**Tuning the band gap of ZrHf2TiO8 (Pmm2) by strain along [100] under uniaxial stress**

The question addressed is which strain along [100] under uniaxial stress brings the band gap of ZrHf2TiO8 (Pmm2) to 2.22 eV, within 0.01 eV. Answers are obtained from PBE calculations carried out in GPAW. Calculations are available only at the following settings: -1.5, 0, +1.5 and +3 %.

The first run, at 0 %, gives 2.16 eV. The value is too low. Since one run alone does not indicate the direction, a further calculation is performed at +1.5 %. It yields 2.12 eV. A linear estimate from the two latest runs gives approximately -2.2 %. The nearest available setting is -1.5 %, where the result is 2.22 eV. This is within the tolerance around the target, and no further runs are needed. The search required three runs in total.